For Ti2CoSi (F-43m), which biaxial strain in the (001) plane gives a volume per atom of 13.57 Å³? A result within 0.02 Å³ counts. We find out with PBE in VASP. Keep the available settings in mind. They are -2, -1, 0, +1 and +2 %, and nothing in between.

The first run, at -1 %, gives 13.49 Å³. With the value too low, we look to what we know: stretching a crystal usually gives it more volume. This points to 0 %, which gives 13.61 Å³. Here the search ends without a match. Between the neighbouring settings -1 % and 0 %, the results bracket 13.57 Å³. Neither is close enough. The closer one is 0 %, at 13.61 Å³. A straight-line estimate puts the target at roughly -0.3 %.